**Screening crystals of three elements by refractive index at 193 nm**

The aim is to find, among 10 crystals of three elements, a crystal whose refractive index at 193 nm comes to 2.296 within 0.040. The refractive index at 193 nm of one candidate at a time is calculated with r2SCAN+rVV10 in VASP 6.6.1. Structural relaxation was done in a separate, earlier step with r2SCAN, and the values here were computed on the resulting structures. Earlier calculations give the band gap of each candidate, and these values are listed in the following table.

<table>
<tr><th>candidate</th><th>structure</th><th>band gap (eV)</th></tr>
<tr><td>NbPbO3</td><td>cubic perovskite</td><td>0.00</td></tr>
<tr><td>AlAgO2</td><td>R-3m</td><td>1.84</td></tr>
<tr><td>PbZrO3</td><td>cubic perovskite</td><td>2.76</td></tr>
<tr><td>Bi2TeO6</td><td>Cmce</td><td>2.00</td></tr>
<tr><td>ScAgO2</td><td>R-3m</td><td>2.49</td></tr>
<tr><td>LaTeO</td><td>Cmce</td><td>0.00</td></tr>
<tr><td>HfPbO3</td><td>cubic perovskite</td><td>2.88</td></tr>
<tr><td>PbTiO3</td><td>cubic perovskite</td><td>1.94</td></tr>
<tr><td>LaSO</td><td>Cmce</td><td>1.84</td></tr>
<tr><td>SnPbO3</td><td>cubic perovskite</td><td>2.10</td></tr>
</table>

The choice of candidates followed a trend seen in earlier results for crystals of three elements, where a larger band gap mostly comes with a higher refractive index at 193 nm. A first calculation, for NbPbO3, returns 2.069. To bring the value up, the search turns to LaSO, which has a larger band gap of 1.84 eV. Its result is 2.285. With this the search ended, since this crystal meets the target of 2.296, after two runs in total.